The question addressed here is which pressure gives Ta2C (CdI2 type) a volume per atom of 13.17 Å³, with a tolerance of 0.02 Å³. The answer is obtained from LDA calculations in ABINIT. Calculations are available only at the following settings: 0, 3, 6 and 9 GPa.

An initial calculation at 0 GPa yields 13.30 Å³. The present value is too high. As pressure lowers the volume per atom, the appropriate next setting is 3 GPa. The calculation at this setting gives 13.16 Å³. The result at 3 GPa, 13.16 Å³, lies within the tolerance, and the search ends after two runs. Interpolation between the calculated points places the exact value of 13.17 Å³ at approximately 2.79 GPa.